At which pressure does the change in volume per atom of SiGeO4 (Fmmm) reach -6.098 %, within 0.400 %? Calculations with PBEsol in Quantum ESPRESSO answer this. The data set covers 4, 8, 12 and 16 GPa and no other settings.

We start at 16 GPa. This gives -11.990 %.

The first run used a setting at one end of the range. Its result was too low. Only settings on one side are left. The next run uses 8 GPa and gives -6.350 %. The target is met within the tolerance. The search ends after two runs.